The goal is a Debye temperature of 401.4 K, with a tolerance of 20.0 K, among 12 crystals of space group P3m1 that contain silicon. We work through them one by one with PET-OMat-S calculations in UPET 0.3.1.

The mean atomic mass of every candidate is known in advance, so here it is.

| candidate | mean atomic mass (u) |
|---|---|
| Si5Sn | 43 |
| Ti2CrSiC4 | 28 |
| Ti2Si3C5 | 24 |
| Si3Ge2SnC2 | 47 |
| Nb2CoNi2Si4 | 53 |
| Si5SnC6 | 28 |
| Si2SnC3 | 35 |
| VSi5C6 | 22 |
| Si5Ge5C2 | 44 |
| WMoSi2C4 | 48 |
| Ta2NbVSi2 | 94 |
| NiPd2PtSi2 | 87 |

We can lean on what is known for crystals of space group P3m1 that contain silicon. There, those with a higher mean atomic mass have mostly shown a lower Debye temperature, and this guides the choice. First we calculate Si3Ge2SnC2. The result is 460.1 K. The value is above the target, so we move to Nb2CoNi2Si4, with its higher mean atomic mass of 53 u. It gives 400.1 K. That is within the tolerance, so this crystal is the one we were looking for, found after two runs.